At what biaxial strain in the (11-20) plane does the volume per atom of Ti2NbAlRu4 (R-3m) come to 15.04 Å³, within 0.02 Å³? To find out, we ran PET-OMat-S calculations in UPET 0.3.1 at several settings. Only the settings -0.8, 0, +0.8 and +1.6 % are available for runs, so the search is limited to these.

Starting from 0 %, the result is 14.76 Å³. Our current value is too low. Physics points the way here: stretching a crystal usually gives it more volume. Following that, we moved to +1.6 % and obtained 15.05 Å³. The result is within the tolerance, which completes the search after two runs.